# Searching crystals that contain indium for a wanted band gap

Among 10 crystals that contain indium, the task is to find one with a band gap of 2.17 eV, within 0.09 eV. Candidates were run with LDA in VASP, one by one. We already know the mean atomic mass for all candidates, as shown below.

```
candidate,mean atomic mass (u)
GaIn5As6 (Pm),91
In3AsPN (P3m1),77
YIn3 (Cu3Au type),108
AlInCu2SeS3 (P1),56
Al3In2As5 (R3m),69
Sc2AlGa2InN6 (C2),38
AlInP2 (P-4m2),51
NaInO2 (R-3m),42
In3AsP2 (I-4m2),80
TaNbIn2O8 (I-4m2),53
```

Within crystals that contain indium, the mean atomic mass and the band gap have mostly moved in opposite directions in earlier results: a higher mean atomic mass, a smaller band gap. That helps decide where to look. A first calculation for GaIn5As6 yields a band gap of 0.00 eV. The result lies below the target. We therefore moved to a lower mean atomic mass and tried Sc2AlGa2InN6 (38 u), which gives 2.13 eV. That matches the target of 2.17 eV, and the search ends with this crystal.